Exercise: find the pressure for which the volume per atom of K2Sr8Si3S5 (Fmm2) equals 29.452 Å³ to within 0.090 Å³. We use PBE, as implemented in SIESTA 5.4.2. Only the settings 0, 0.5, 1 and 1.5 GPa are available for the calculations.

Step 1: run at 0 GPa. The value is 30.651 Å³.

Physics helps here: pressure lowers the volume per atom. The current value is too high. So we move to 1 GPa. Its result is 29.396 Å³. The result agrees with the target 29.452 Å³ within the tolerance. We stop after two runs.